The aim is to determine at which biaxial strain in the (0001) plane the mean nearest-neighbour distance of GaAlN2 (P3m1) reaches 1.931 Å, within 0.002 Å. This is addressed with calculations at the PET-OMat-S level in UPET 0.3.1. Calculations are available only at -2.4, -1.2, 0, +1.2 and +2.4 %.

A first calculation at 0 % yields 1.923 Å. Stretching a crystal usually moves its atoms apart, as is known. As the value so far is too low, the search continues with +2.4 %, which produces 1.941 Å. On a linear estimate from the last two points, the target would be met at about +1.1 %. A run at +1.2 %, the nearest setting available, gives 1.932 Å. This satisfies the tolerance. The search therefore ends, having required three runs in total.